# The energy above the undeformed crystal of Hf (hcp) and the shear strain ε_xz needed to reach a given value

The question for Hf (hcp) is this: at which shear strain ε_xz does its energy above the undeformed crystal come to 2.0 meV/atom, within 0.3 meV/atom? Calculations with PBE in the unnamed code will tell us. We should keep in mind that runs are possible only at +0.29, +0.57, +0.86, +1.14, +1.43, +1.71 and +2 %.

At +1.43 %, the first calculation gives a value of 2.9 meV/atom.

We know that the energy rises as the crystal is deformed further. With the current value too high, this points us toward +0.57 %, and the run there gives 0.5 meV/atom.

With the target enclosed by the runs at +0.57 % and +1.43 %, we choose +1.14 %, which lies between them, and the calculation gives 1.8 meV/atom.

That falls within the tolerance, so no further runs are needed, and the search is complete after three runs.